Calculations with PBEsol, performed in the unnamed plane-wave code, are used to find the strain along [100] under uniaxial stress at which ThZrTiO6 (Cm) has a mean nearest-neighbour distance of 1.9979 Å, allowing a deviation of 0.0005 Å. Calculations are available only at the settings -1.6, -0.8, 0, +0.8 and +1.6 %.

The first run, at -0.8 %, gives 1.9910 Å. It is established that stretching a crystal usually moves its atoms apart. Since the value so far is too low, the search moved to 0 %, where the calculation gave 1.9938 Å.

A straight line fitted to the previous two runs crosses the target at about +1.17 %. The next calculation uses the closest available setting, +0.8 %, and yields 1.9957 Å. The last two results, joined by a straight line, point to about +1.73 %. Since the nearest available setting is +1.6 %, the next run is made there. It gives 1.9981 Å. That result is within the tolerance, and the search is complete after four runs.